# Reaching a set mean nearest-neighbour distance in Pd (fcc) by changing the pressure

For Pd (fcc), which pressure brings the mean nearest-neighbour distance to 2.780 Å, within 0.001 Å? We calculate it with PBE, using CP2K 2026.2. Any run has to use one of 0, 1.5, 3, 4.5 and 6 GPa. Settings in between are not available.

At 6 GPa the result is 2.766 Å. The value so far is too low. Since pressure usually brings the atoms closer together, the next setting to try is 3 GPa, and it gives 2.780 Å. That is inside the tolerance. No further runs are needed.